Search among crystals of space group Pmn2_1 for a target maximum zone-centre phonon frequency without LO shift

The aim was to find which of 11 crystals of space group Pmn2_1 had a maximum zone-centre phonon frequency without LO shift of 457.26 cm⁻¹, within 20.00 cm⁻¹. The maximum zone-centre phonon frequency without LO shift was calculated for one candidate at a time with PET-OMat-S in UPET.

Earlier calculations had already given the volume per atom for every candidate. These values are shown in the table.

| candidate | volume per atom (Å³) |
|---|---|
| InPd2Sb | 20.0 |
| In2PN | 20.7 |
| PtIrSi2 | 14.9 |
| PdIrSiGe | 15.5 |
| ZrTaIr2Si2 | 15.5 |
| ScTaB2 | 12.1 |
| Mn2AlBi | 17.4 |
| AuRuGe2 | 16.9 |
| Ga2PN | 15.9 |
| Al2PN | 14.9 |
| Os2B3C | 9.2 |

Earlier results for crystals of space group Pmn2_1 showed that those with a larger volume per atom mostly had a lower maximum zone-centre phonon frequency without LO shift. This trend guided the choice of candidates.

For InPd2Sb, the first candidate, the result was 175.69 cm⁻¹. Below target, so the search moved to a smaller volume per atom: ZrTaIr2Si2 (15.5 Å³) gave 412.71 cm⁻¹. Since the value fell short of the target, PtIrSi2 was chosen for its smaller volume per atom of 14.9 Å³. Its result was 445.35 cm⁻¹. The match was found here, after three runs.